The aim is to find which of 11 films that contain chlorine has an ionisation energy of 7.2 eV, within 0.2 eV. The ionisation energy is calculated for one candidate at a time with PBE in SIESTA. All structures used here had first been relaxed with PBEsol.

Values of band gap from earlier calculations are collected for all candidates in the following table.

```
candidate,crystal structure,film,band gap (eV)
KClO4(001),Pnma,10.9 Å,5.8
NaLi2Sc3N3Cl3(010),Cm,15.0 Å,3.0
Si3Cl(111),–,"9 Å, H-capped, Cl at the surface",0.9
Cs3Rb3IBr2Cl3(010),Cmm2,8.7 Å,4.2
Cs5Br4Cl(100),I4/m,16.9 Å,4.4
K5Br2Cl3(100),Immm,6.7 Å,4.3
BaCSNCl(010),P2_1/m,9.2 Å,4.1
LaClO(100),P4/nmm,4.1 Å,4.7
Rb4PCl(100),Pmn2_1,10.7 Å,0.2
Na3Li3I2Cl4(110),P2/m,3.5 Å,4.0
Ca2NCl(11-20),R-3m,9.0 Å,1.3
```

For films that contain chlorine, earlier results show that a larger band gap mostly goes with a higher ionisation energy, and the choice of candidates followed this trend.

1. Starting with K5Br2Cl3(100), the calculated ionisation energy is 5.3 eV.
2. Too low, so a crystal with a larger band gap is tried: KClO4(001), at 5.8 eV, which gives 7.2 eV.

This crystal meets the target within the tolerance, which ended the search after two runs.